### Screening crystals of space group C2/m for a target formation energy

This search covers 14 crystals of space group C2/m. The target is a formation energy of -1.34 eV/atom, within 0.09 eV/atom. PBEsol calculations in VASP 6.6.1 are run for one candidate at a time.

Each candidate's mean atomic mass is already known. The table below shows these values.

```
candidate  mean atomic mass (u)
CaZnO2                       34
SrCaO4                       32
K2BiSbS4                     67
Sr2HfMoN4                    63
In3Ag2                      112
Sn3SeS2                      83
YCu3Au2O6                    64
CoNi6                        59
W5Te8                       149
Ni2Pt3Ru                    134
AgAu4                       179
Na6ZnCd2                     48
KLaC2O6                      30
Zn2SbAsO7                    40
```

Within crystals of space group C2/m, the mean atomic masses and formation energies from earlier results mostly rise together. A higher mean atomic mass thus points to a higher formation energy. This guides which candidate is tried next.

The calculation for KLaC2O6 comes first. It yields -2.23 eV/atom. The target is higher than this result. A candidate with a higher mean atomic mass is therefore chosen. Sn3SeS2, at 83 u, gives -0.45 eV/atom. A straight line through the last two results puts the target at a mean atomic mass of about 56 u. Of the crystals left, CoNi6 comes nearest with 59 u, and it gives 0.00 eV/atom. For CoNi6, the result went the wrong way. The mean atomic mass alone does not determine the outcome. To bring the value down toward the target, we try a lower mean atomic mass. SrCaO4, at 32 u, gives -2.02 eV/atom. The target is estimated at a mean atomic mass of about 41 u by a straight line through the last two points, and Zn2SbAsO7, with 40 u, is the closest remaining choice. It gives -1.36 eV/atom. This matches the target of -1.34 eV/atom within the tolerance. It is the crystal that was sought.